At which pressure does the minimum optical phonon frequency of Si (R-3) reach 117.7 cm⁻¹, within 1.0 cm⁻¹? We answer this with calculations using PBE in Quantum ESPRESSO. Settings in between cannot be run. The allowed settings are 0, 2.5, 5 and 7.5 GPa.

The first run is at 0 GPa. It gives 130.6 cm⁻¹. The first run was made at an extreme setting. Its result was too high. That leaves only the settings on one side. The next choice is 2.5 GPa, which gives 124.4 cm⁻¹. A straight line through the last two runs reaches the target at about 5.2 GPa. The nearest available setting is 5 GPa. It gives 118.1 cm⁻¹. The value lies within the tolerance. We stop after three runs.